Screening crystals that contain molybdenum for a chosen formation energy

Which of 13 crystals that contain molybdenum has a formation energy of 0.467 eV/atom, within 0.030 eV/atom? I calculated the formation energy with PET-OMat-S in UPET, one candidate at a time.

For each candidate, the mean nearest-neighbour distance is already known from earlier calculations. I collect these values in the following table.

```
candidate,structure,mean nearest-neighbour distance (Å)
CrMo2,I4/mmm,2.64
VCoNi3Mo,C2,2.53
MoTe2,Pnnm,2.70
Nb2CrMo3,R-3m,2.70
AlMo2N3,R32,2.09
Nb2MoN3,I4/mmm,2.14
NbWMoSi6,I4mm,2.63
MnMo3,R-3m,2.66
Ta3Mo2,I4/mmm,2.78
Mo3Te,Fm-3m,2.80
Pt4Mo,I4/m,2.75
AlFe2Mo,I4/mmm,2.53
Zr3Ru2MoSi3,Amm2,2.59
```

Among crystals that contain molybdenum, earlier results show that those with a larger mean nearest-neighbour distance mostly have a higher formation energy. I used this to guide the choice.

My first calculation was for AlMo2N3. The result is -0.505 eV/atom. Too low, so I looked for a larger mean nearest-neighbour distance and took MoTe2 (2.70 Å). The result is -0.077 eV/atom. Since the result is too low, the next candidate has a larger mean nearest-neighbour distance. I chose Mo3Te (2.80 Å), which gives 0.477 eV/atom. This crystal is the one I was looking for.